## Pressure as a means of fixing the lattice parameter b of GaInP2 (Cm)

For GaInP2 (Cm), the pressure is sought that gives a lattice parameter b of 11.9958 Å, with a tolerance of 0.0050 Å. All runs use PET-OMAD-S in UPET. Calculations can be carried out at the following settings only: 0, 0.5, 1, 1.5 and 2 GPa.

At 2 GPa the first result is 11.9186 Å. At this stage the result is too low, and pressure usually shortens the lattice parameters. Setting 1.5 GPa is therefore run next. It gives 11.9434 Å. Estimate (straight line through the last two runs): about 0.44 GPa. Next run at 0.5 GPa, nearest available. Result: 11.9951 Å. The value is within the tolerance, which ends the search after three runs.